Among 11 cadmium-doped crystals, one is sought whose change in volume per atom is 1.85 %, within 0.06 %. Each candidate is calculated in turn, using HISS in the unnamed code. Earlier calculations give the distance to the site's neighbours for every candidate. They are listed below.

```
candidate    crystal structure                      defect  mean distance to neighbours (Å)
MgHg3Te4                 I-42m  Cd-doped, cell of 32 atoms                           2.8228
ZnGeSb2                  I-42d  Cd-doped, cell of 32 atoms                           2.7511
TiZnO3                     R-3  Cd-doped, cell of 40 atoms                           2.2475
MgIn7                    Fm-3m  Cd-doped, cell of 32 atoms                           3.3169
TiAlCu2                Heusler  Cd-doped, cell of 32 atoms                           2.6612
Cu2HgGeS4               Pmn2_1  Cd-doped, cell of 32 atoms                           2.5373
Bi                        R-3m  Cd-doped, cell of 32 atoms                           3.3935
Zn2Sn2SbAs3                 C2  Cd-doped, cell of 32 atoms                           2.6497
InPt7                    Fm-3m  Cd-doped, cell of 64 atoms                           2.8001
Zn3Hg2Se5                  R3m  Cd-doped, cell of 30 atoms                           2.6387
MgHgS2                      Cm  Cd-doped, cell of 32 atoms                           2.5273
```

The choice is guided by earlier results. For cadmium-doped crystals, those with a larger distance to the site's neighbours mostly show a smaller change in volume per atom.

The search starts with Cd-doped MgHgS2. It gives 0.71 %. The result is too low. The next candidate is Cd-doped TiZnO3, with a smaller distance to the site's neighbours of 2.2475 Å. It gives 1.81 %. That matches the target. No further crystal needs to be checked.